A wanted minimum direct gap for C (diamond) by adjusting the pressure

Sought: the pressure that brings the minimum direct gap of C (diamond) to 7.417 eV, within 0.004 eV. Each run uses G0W0@PBE in VASP 6.6.1. Geometries come from a prior relaxation with r2SCAN. Only the settings 0, 3, 6, 9 and 12 GPa are available for calculation, and no values in between can be run.

First, 12 GPa: the run gives 7.438 eV. The first run used the setting at one end of the range, and its result was too high. Only settings on one side remain, so the next run used 6 GPa, which gave 7.397 eV. A linear estimate puts the target at roughly 8.9 GPa, so the next run is at 9 GPa, the closest setting. It gives 7.418 eV. This is within the tolerance. The search is complete after three runs.